We looked for the thickness of a film with (001) faces at which the minimum direct gap of MgTe (rock salt) comes to 1.057 eV, allowing a tolerance of 0.020 eV. Each run used LDA in SIESTA. Structures were relaxed with r2SCAN first, and the properties were then calculated on those fixed structures with a different method. Calculations are available only at the following settings: 9, 11.9, 14.9 and 17.9 Å.

The first run, at 11.9 Å, gives 0.964 eV.

That is too low, and one run alone does not show which way to move, so a second run was made at 9 Å. It gives 1.054 eV. This is within the tolerance of the target, so the search stops here after two runs.